Task: find the thickness of a film with (001) faces at which the density of states near the Fermi level of Pt2Mo (Immm) reaches 0.74 states/eV per atom, within 0.03 states/eV per atom. Calculations use PBEsol in FLEUR MaX-R8.1. Runs can only be made at the following settings: 4.1, 8.3, 12.4 and 16.5 Å.

Starting at 12.4 Å, the result is 0.83 states/eV per atom.

Too high. With one point the trend is unknown, so 16.5 Å is tried next, giving 0.75 states/eV per atom.

This agrees with the target within tolerance, which ends the search.